We seek the biaxial strain in the (0001) plane at which MoSe2 (P6_3/mmc) has an in-plane stress of -7.280 GPa, within 0.700 GPa. The answer comes from PBE+D3(BJ) calculations in VASP 6.6.1. We can compute results at -3, -1.5, +1.5 and +3 %, and at no other setting.

The search begins at -1.5 %, with a result of -3.498 GPa.
The value so far is too high. It is known that more stretching needs more tensile stress. The next run therefore used -3 % and gave -7.416 GPa.
The result lies within the tolerance. No further runs are needed.
Interpolation between the runs puts an exact value of -7.280 GPa near -2.95 %.